Sought here is the pressure at which Sc2Ge2Te5 (P-3m1) attains a minimum direct gap of 1.078 eV, within 0.050 eV, as calculated with GLLB-SC in GPAW. The crystal structures were relaxed with rev-vdW-DF2 before these calculations. Only the following settings are available for the runs: 0, 2, 4, 6 and 8 GPa.

A first run at 4 GPa results in 0.796 eV. This is below the target, and one run does not show which way to go, so a second run is made at 6 GPa. It gives 0.641 eV. From a linear estimate through the last two runs, the target lies at about 0.4 GPa. The closest setting, 0 GPa, gives 1.204 eV. A straight line through the last two runs reaches the target at about 1.3 GPa. The nearest available setting is 2 GPa, which gives 0.975 eV. No setting reaches the target. The results for the neighbouring settings 0 GPa and 2 GPa lie on either side of 1.078 eV, but neither is within the tolerance. Closest is 2 GPa, at 0.975 eV. A straight line between the two results crosses 1.078 eV at about 1.1 GPa.